Picking out one of the crystals of space group P3m1 by its mean nearest-neighbour distance

We are looking for a crystal among 10 crystals of space group P3m1 whose mean nearest-neighbour distance is 2.26 Å to within 0.03 Å. The mean nearest-neighbour distance is calculated for one candidate after another, using PBE in VASP 6.6.1. We do not need to calculate the mean atomic mass, because it is already known for all candidates, and the table lists it.

```
candidate   mean atomic mass (u)
Si4PbC5                    37.96
CoNiCu2                    61.18
Sc2Ga3InN6                 41.50
Si2Ge3Sn                   65.46
AlGa4BiN6                  49.91
W3Mo5N8                    71.46
AuPd3SnBi                 140.65
ZrTaCN                     74.55
YAl4GaN6                   29.22
SiSn2                      88.50
```

To choose among the candidates, we relied on a trend seen in earlier results for crystals of space group P3m1: a higher mean atomic mass mostly goes with a larger mean nearest-neighbour distance.

The calculation for Sc2Ga3InN6, the first candidate, gives 2.20 Å.

This is too low, so we next take a crystal with a higher mean atomic mass: AlGa4BiN6, whose mean atomic mass is 49.91 u. It gives 1.99 Å.

Against the rule of thumb, AlGa4BiN6 takes us further from the target. The mean atomic mass is clearly not the whole story, but the search goes on. Since we are below the target, we look for a higher mean atomic mass. For ZrTaCN it is 74.55 u, and the result is 2.24 Å.

That matches the target of 2.26 Å, and so this crystal is the one sought. The search took three runs in total.